The aim is to find the strain along [110] under uniaxial stress that gives PtGe3TeSe3 (P4/mmm) a density of 7.738 g/cm³, within 0.005 g/cm³. This is worked out with a series of calculations using PBEsol in Quantum ESPRESSO 7.5. Only -2, -1, 0, +1 and +2 % are available as settings for the runs.

We start at 0 % and get 7.723 g/cm³. With the current value too low, we can use a simple physical fact. Stretching a crystal usually lowers its density. Following this, the search moves to -2 % and obtains 7.770 g/cm³. On a straight line through the last two points, the target sits at about -0.6 %. The closest setting available is -1 %, with a result of 7.746 g/cm³. The target of 7.738 g/cm³ turns out to lie in a gap between two neighbouring settings, -1 % and 0 %. Neither result is within the tolerance, so no setting qualifies. The closer one is -1 %, with 7.746 g/cm³, and a straight-line estimate between them places the target at about -0.7 %.